This search concerns Zn2As2O7 (C2/m). We want the biaxial strain in the (010) plane at which its volume per atom is 11.77 Å³, within 0.02 Å³. All runs use r2SCAN in VASP. The available settings are -2, -1, 0, +1 and +2 %. No other values can be used.

We start at 0 %. The result is 11.94 Å³. The current value is too high. Because stretching a crystal usually gives it more volume, the next setting is −1 %. This run gives 11.85 Å³. From the last two runs, a straight line points to about −1.9 %. We use −2 %, the nearest available setting. The result is 11.76 Å³. The result is within the tolerance. The search is done.